### Which of the crystals of space group I4/mcm reaches a chosen elastic constant C33

We look among 11 crystals of space group I4/mcm for one whose elastic constant C33 equals 306.60 GPa to within 10.00 GPa. Each candidate in turn receives a SevenNet-0 calculation in SevenNet 0.13.0. The following table gives, for every candidate, the formation energy known from earlier calculations.

| candidate | formation energy (eV/atom) |
|---|---|
| V2Co | -0.10 |
| Ta2Co | -0.28 |
| Ba3HfO5 | -2.92 |
| Ir3Ge | -0.06 |
| KBa4Bi3O | -1.28 |
| KBa4Sb3O | -1.34 |
| PdSi2 | -0.18 |
| Cs3MgBr5 | -1.84 |
| KBa4P3O | -1.29 |
| Hf2Co | -0.34 |
| CoMo2 | -0.03 |

Earlier results for crystals of space group I4/mcm show that those with a higher formation energy mostly have a higher elastic constant C33. This guides the choice of candidates.

A first calculation, for KBa4Bi3O, returns 31.84 GPa. The value lies below the target. We therefore choose Ir3Ge, with a higher formation energy of -0.06 eV/atom, and obtain 355.23 GPa. The last two results, joined by a straight line, point to a formation energy of about -0.24 eV/atom. Of the candidates left, Ta2Co (-0.28 eV/atom) comes closest, and its calculation returns 309.05 GPa. This is the crystal the search looks for, and the search ends after three runs.